We seek the biaxial strain in the (100) plane for which the calculated band gap of Si2GeO6 (C222) equals 4.03 eV within 0.03 eV. All runs use PBE in VASP. Structural relaxation preceded the calculations and was done with PBEsol. Runs can be carried out at -3, -1.5, 0, +1.5 and +3 %, and at no other setting.

A first calculation at 0 % gives 4.43 eV. The target is lower than this. A second run, at +3 %, is needed to see in which direction to proceed, and it gives 4.04 eV. The target is reached at +3 %, with 4.04 eV, after two runs in total.